Among 16 crystals that contain caesium, I looked for one with an electronic permittivity of 3.663, give or take 0.100. Each candidate was calculated separately with r2SCAN in the unnamed code. Here is the band gap for each candidate, taken from earlier calculations:

| candidate | band gap (eV) |
|---|---|
| Cs2Ca2AsP (P4mm) | 1.945 |
| CsTaO3 (cubic perovskite) | 2.268 |
| Cs3RbH4 (Pm-3m) | 2.200 |
| Cs2PtF6 (Fm-3m) | 3.350 |
| Cs2ZrI6 (Fm-3m) | 2.099 |
| Cs2YAgF6 (Fm-3m) | 3.892 |
| CsRb3Pb4Br12 (Pm) | 3.230 |
| Cs2PtBr6 (Fm-3m) | 1.605 |
| CsBr (CsCl type) | 5.190 |
| ThCs2F6 (P-62m) | 7.020 |
| CsTlO (C2/m) | 1.792 |
| Cs2TeCl6 (Fm-3m) | 2.893 |
| Cs2PtCl3F3 (Fmm2) | 2.358 |
| Cs3RbPb4Br12 (Pm) | 3.262 |
| CsCdF3 (cubic perovskite) | 4.148 |
| Cs4TiGeCl12 (R-3m) | 2.568 |

Among crystals that contain caesium, the earlier data show band gap and electronic permittivity mostly moving in opposite directions: a larger band gap usually means a lower electronic permittivity. The choice of candidates follows that.

1. ThCs2F6 comes first, at 2.413.
2. The value falls short, so the search moves to a smaller band gap. CsBr, with 5.190 eV, comes out at 2.864.
3. Going by a straight line through the last two results, the target sits at roughly 1.948 eV in band gap. Next is Cs2Ca2AsP (1.945 eV), the closest match left, at 5.345.
4. A straight line through the last two results puts the target at a band gap of about 4.145 eV. Of the candidates left, CsCdF3 is closest (4.148 eV), and it gives 2.512.
5. From the last two results, a linear estimate gives a band gap of about 3.253 eV. Of the remaining crystals, Cs3RbPb4Br12 is nearest with 3.262 eV. Its result is 3.649.

This crystal fits 3.663, which means the search is over after five runs.